Which biaxial strain in the (001) plane brings the volume per atom of Hf2SiN4 (I-42d) to 12.357 Å³, within 0.040 Å³, was established by successive PBE calculations with VASP 6.6.1. Only the settings -2.4, -1.2, 0, +1.2 and +2.4 % can be examined, as the runs are restricted to these values.

Starting at 0 %, the calculation gives 12.438 Å³. It is known that stretching a crystal usually gives it more volume. As the result so far was too high, the search continued with -1.2 %, yielding 12.254 Å³. Although the target of 12.357 Å³ lies between the values obtained at the neighbouring settings -1.2 % and 0 %, neither value is within the tolerance, so the search found no setting. The nearest result, 12.438 Å³, belongs to 0 %, and interpolating along a straight line gives about -0.5 % as the point where the target would be reached.